Goal of this search: a change in volume per atom of -2.2 % for GaInO3 (I4/mcm), with a tolerance of 0.2 %. The setting varied is pressure. Calculations use PBE in VASP 6.6.1. For this search, the available settings are 3, 6, 9 and 12 GPa. Values in between cannot be calculated.

The search begins at 12 GPa, with a result of -7.2 %. At the end of the range, the first run gave a value that is too low. That leaves settings on one side only. Next is 9 GPa, which gives -5.7 %. Draw a straight line through the last two results. It hits the target at about 2.0 GPa. We run the nearest setting, 3 GPa, and get -2.2 %. This is close enough to -2.2 %. The answer is 3 GPa, with -2.2 %, after three runs.

Here are the runs, in the order in which they were carried out.

```
pressure (GPa)  change in volume (%)
12                              -7.2
9                               -5.7
3                               -2.2
```